# Finding the biaxial strain in the (0001) plane that gives In4Se3S (P3m1) the wanted band gap

Here's the question: at which biaxial strain in the (0001) plane does the band gap of In4Se3S (P3m1) reach 0.226 eV, to within 0.030 eV? We answer it with PBE+D3(BJ) calculations in VASP 6.6.1. The runs available to us cover -1.5, -0.75, 0, +0.75 and +1.5 %, and nothing in between.

We start at 0 % and get 0.472 eV. Higher than we want. A single run can't show the direction, so we take +1.5 % next and get 0.223 eV. That is within the tolerance, so we stop. If we interpolate between the runs, we'd hit exactly 0.226 eV at roughly +1.482 %.